### The effective electron mass of crystals of two elements and a search for a set value

Which of 10 crystals of two elements has an effective electron mass of 0.60 mₑ, within 0.02 mₑ? We calculate the effective electron mass for one candidate at a time, using TASK in GPAW. The crystal structures were relaxed with PBEsol before these calculations.

The table below lists the minimum direct gap of each candidate. These values come from earlier calculations.

| candidate | structure | minimum direct gap (eV) |
|---|---|---|
| Li3N | P6_3/mmc | 3.5 |
| CsF | rock salt | 8.0 |
| InAs | zinc blende | 0.7 |
| ZrO2 | P2_1/c | 4.9 |
| CsAu | CsCl type | 2.7 |
| AlN | wurtzite | 5.8 |
| BeO | wurtzite | 9.9 |
| GaN | zinc blende | 2.9 |
| CdS | wurtzite | 2.7 |
| AlP | zinc blende | 4.8 |

The choice was guided by earlier results for crystals of two elements. In that group, those with a larger minimum direct gap mostly have a larger effective electron mass.

The search begins with AlN. Its effective electron mass is 0.32 mₑ. Since the result is too low, we look for a larger minimum direct gap. CsF has 8.0 eV. Its result is 0.59 mₑ. This is within the tolerance of the target. So this is the crystal we were looking for.